## AlGa2InO6 (R3): strain along [1-100] under uniaxial stress required for a given volume per atom

Task: find the strain along [1-100] under uniaxial stress that brings the volume per atom of AlGa2InO6 (R3) to 10.35 Å³ (tolerance 0.01 Å³). Method: MACE-MPA-0, program: MACE. The set of settings for which results can be obtained is limited to -4.5, -3, -1.5 and 0 %.

The first run, at 0 %, gives 10.40 Å³.

The last result is too high, and stretching a crystal usually gives it more volume. Accordingly, −3 % is tried next. It yields 10.29 Å³.

A line through the last two points meets the target at about −1.4 %. The run at −1.5 %, the nearest setting, yields 10.35 Å³.

This meets the target 10.35 Å³ within the tolerance. The search ends, having taken three runs.